This search covers 10 crystals that contain gold and targets a maximum zone-centre phonon frequency without LO shift of 181.1 cm⁻¹ within 7.0 cm⁻¹. The maximum zone-centre phonon frequency without LO shift is calculated for each candidate in turn, with PBEsol in the unnamed plane-wave code.

Earlier calculations give the mean nearest-neighbour distance of each candidate, listed below.

\begin{tabular}{lr}
\hline
candidate & mean nearest-neighbour distance (Å) \\
\hline
LiAu8 (I4/mmm) & 2.816 \\
AuSnSb (P2\_13) & 2.750 \\
Zn3Au (Cu3Au type) & 2.742 \\
BaAl2AuGe (I4mm) & 2.733 \\
In4AgAu (P4/mmm) & 2.835 \\
CdAu2SiTe4 (I-42m) & 2.631 \\
Ga3AuAs2Se2 (P-4m2) & 2.466 \\
ZnAu2SnSe3S (Cm) & 2.424 \\
NiAuO2 (R-3m) & 1.970 \\
Au4W (I4/m) & 2.814 \\
\hline
\end{tabular}

Since earlier results for crystals that contain gold mostly pair a larger mean nearest-neighbour distance with a lower maximum zone-centre phonon frequency without LO shift, we choose candidates accordingly.

Starting with Au4W, we obtain a maximum zone-centre phonon frequency without LO shift of 152.1 cm⁻¹.

The value is too low, and AuSnSb, having a smaller mean nearest-neighbour distance of 2.750 Å, is therefore examined. It gives 163.1 cm⁻¹.

By a linear estimate the target lies at a mean nearest-neighbour distance of about 2.645 Å. CdAu2SiTe4 (2.631 Å) is the nearest candidate left and gives 326.8 cm⁻¹.

A linear estimate from the last two points suggests a mean nearest-neighbour distance near 2.737 Å. Of those left, BaAl2AuGe, at 2.733 Å, comes closest and yields 281.4 cm⁻¹.

To bring the value down, the search moves to a larger mean nearest-neighbour distance and takes Zn3Au (2.742 Å), which gives 180.9 cm⁻¹.

This crystal fits the search, and no further candidates need to be checked.